**Screening crystals of three elements by minimum optical phonon frequency**

Using PBEsol in Quantum ESPRESSO, we calculate the minimum optical phonon frequency of 12 crystals of three elements one after another until one reaches 81.8 cm⁻¹ within 4.0 cm⁻¹. Earlier calculations report the bulk modulus of all candidates, and the table below summarises these values.

| candidate | bulk modulus (GPa) |
|---|---|
| ZnAlAu (half-Heusler) | 109 |
| CaSiO3 (R-3c) | 77 |
| CaCo2Se4 (spinel) | 81 |
| WSi2C3 (I-4m2) | 226 |
| Li4PCl (R-3m) | 24 |
| Ba3SeS2 (P-3m1) | 44 |
| YNbO4 (P2/c) | 161 |
| Cs3NbO8 (I-42m) | 30 |
| HfPtGe (half-Heusler) | 164 |
| MgSiS3 (R-3) | 85 |
| Ca4Te3Se (Pm-3m) | 43 |
| NbAlO4 (P2/c) | 210 |

For crystals of three elements, earlier results link a higher bulk modulus to a higher minimum optical phonon frequency in most cases, which directs the search.

The first candidate, ZnAlAu, gives 160.9 cm⁻¹. Since the result is too high, the next candidate has a lower bulk modulus. For Li4PCl (24 GPa), we obtain 50.6 cm⁻¹. The straight line through the last two results meets the target at a bulk modulus of about 48 GPa, so Ba3SeS2, with 44 GPa, comes next. It gives 63.5 cm⁻¹. A linear estimate from the last two points suggests a bulk modulus near 72 GPa. The closest remaining candidate is CaSiO3, at 77 GPa, giving 120.7 cm⁻¹. Search terminated without result. From the results so far and the search rule, the sought crystal should have a bulk modulus between 44 GPa and 77 GPa. None of the untried candidates falls in this interval. Closest value obtained: 63.5 cm⁻¹, for Ba3SeS2.